# Which strain along [001] under uniaxial stress brings CdTe (rock salt) to the wanted density?

We calculate the density of CdTe (rock salt) with r2SCAN in GPAW at several values of the strain along [001] under uniaxial stress, and stop when it reaches 7.075 g/cm³ within 0.004 g/cm³. At present the workflow accepts just the settings -0.8, 0, +0.8 and +1.6 %.

Our first run uses -0.8 % and returns 7.157 g/cm³. The current value is too high, and stretching a crystal usually lowers its density. The next run therefore uses +0.8 % and returns 7.103 g/cm³. A straight line through the last two runs reaches the target at about +1.63 %. The nearest available setting is +1.6 %, and it gives 7.076 g/cm³. That meets the tolerance, and the search for 7.075 g/cm³ ends here.